**VSnSe2S2 (single layer): setting the mean nearest-neighbour distance by strain along the line at right angles to a shortest lattice vector under uniaxial stress**

The question is which strain along the line at right angles to a shortest lattice vector under uniaxial stress brings the mean nearest-neighbour distance of VSnSe2S2 (single layer) to 2.488 Å, within 0.001 Å. Calculations with PBE in VASP answer it. Runs are possible only at -1.5, -0.75, 0, +0.75 and +1.5 %.

Starting at 0 % yields 2.483 Å.

So far the result is too low. Since stretching a crystal usually moves its atoms apart, the next setting is +1.5 %. It gave 2.488 Å.

The value falls inside the tolerance. The search took two runs in all.